We want the biaxial strain in the (0001) plane that brings the volume per atom of HgSn2Te2Se (P-3m1) to 29.59 Å³, allowing 0.01 Å³ either way. Calculations with PBE in VASP 6.6.1 settle this. Calculations are only available at the following settings: -1.5, -1, -0.5 and 0 %.

The first run, at 0 %, gives 29.78 Å³.
The value so far is too high. Since stretching a crystal usually gives it more volume, the next setting to try is -1 %, which gave 29.59 Å³.
With that, the result is within the tolerance and the search is done.